Screening crystals that contain iron for a crystal with a given net spin moment per atom

The aim is to find which of 8 crystals that contain iron has a net spin moment per atom of 1.8 μB within 0.1 μB. Calculations with r2SCAN+rVV10 in VASP treat the candidates one after the other. The geometries stem from an earlier relaxation at the PBEsol level. The following table collects the density of states near the Fermi level of each candidate as obtained in earlier calculations.

\begin{tabular}{lr}
\hline
candidate & DOS within 0.2 eV of the Fermi level (states/eV per atom) \\
\hline
BiFeO3 (R3m) & 0.343 \\
Ba2NbFeO6 (P4/mmm) & 0.137 \\
FePd (R-3m) & 0.794 \\
FeNi (CsCl type) & 1.249 \\
La2AlFeS6 (Fm-3m) & 0.452 \\
Fe2Co3Ag3 (P4mm) & 0.629 \\
TiFePd6 (P4/mmm) & 0.420 \\
FeNi5PdRe (P4/mmm) & 0.901 \\
\hline
\end{tabular}

The choice follows a trend from earlier results: among crystals that contain iron, a higher density of states near the Fermi level mostly comes with a larger net spin moment per atom.

1. The first candidate is TiFePd6, whose net spin moment per atom comes out at 0.6 μB.
2. The result lies below the target, which points to FeNi5PdRe with its higher density of states near the Fermi level of 0.901 states/eV per atom. It yields 0.8 μB.
3. A higher density of states near the Fermi level should raise the result, so we calculate FeNi, with 1.249 states/eV per atom, and find 1.9 μB.

This makes it the crystal sought, and the search stops here.